Reaching a target strain normal to the plane in Tl3Br2Cl (P-6m2) by varying the biaxial strain in the (0001) plane

We want the biaxial strain in the (0001) plane at which Tl3Br2Cl (P-6m2) has a strain normal to the plane of 1.198 %. A deviation of up to 0.200 % is acceptable. The calculations use PBE in VASP. Only the settings -2.4, -1.2, +1.2 and +2.4 % are open to us.

The first run, at +1.2 %, gives −1.051 %.

So far the value is too low. We know that a crystal that is stretched in a plane usually gets thinner across it. The search therefore moves to −1.2 %. The result is 1.077 %. This falls within the tolerance. No further runs are needed.